**Crystals that contain copper screened by band gap**

Among 11 crystals that contain copper, one is sought whose band gap lies within 0.100 eV of 2.134 eV. Each candidate is calculated in turn with GFN1-xTB in tblite 0.8.0.

For each candidate the mean atomic mass is known in advance. The table gives these values.

| candidate | structure | mean atomic mass (u) |
|---|---|---|
| Cu3I2Br | Imm2 | 87.4 |
| CuAg3I4 | P-43m | 111.8 |
| CuAgBr2 | R3m | 82.8 |
| CuC6 | P6/mmm | 19.4 |
| CuCl2 | fluorite | 44.8 |
| Cu3AgBr4 | P-43m | 77.3 |
| CuAgCl2 | P-4m2 | 60.6 |
| Cu2ICl | R-3m | 72.4 |
| CuAgCl2 | R3m | 60.6 |
| Cu5AuCl6 | R3 | 60.6 |
| Cu2HgI4 | I-42m | 119.3 |

The choice is guided by earlier results for crystals that contain copper: in most of them, a higher mean atomic mass is accompanied by a larger band gap. The calculation of CuAgCl2 (R3m), as first candidate, yields 1.702 eV. The result falls short of the target. The next candidate therefore has a higher mean atomic mass: Cu2ICl (72.4 u), which gives 1.004 eV. Cu2ICl does not follow the working rule: its result lies further from the target. The mean atomic mass cannot be the whole story, so the search proceeds. Since the value lies below the target, CuAg3I4 is chosen for its higher mean atomic mass of 111.8 u. Its result is 2.650 eV. Above target. Next: Cu3I2Br, lower mean atomic mass (87.4 u). Result: 2.462 eV. Too high. Moving to a lower mean atomic mass, the search takes Cu3AgBr4, whose mean atomic mass is 77.3 u, and obtains 2.099 eV. That identifies the crystal in question, and the search stops here.